Question: at which biaxial strain in the (001) plane does the volume per atom of SrSiO3 (cubic perovskite) reach 9.640 Å³, within 0.008 Å³? Calculations with PBEsol in Quantum ESPRESSO 7.5 answer it. Runs are available only at -1.5, -1, -0.5 and 0 %.

Starting at −1.5 % gives 9.594 Å³. The value is too low, and stretching a crystal usually gives it more volume. So −1 % comes next. It gives 9.645 Å³. That is close enough to 9.640 Å³. Search done after two runs.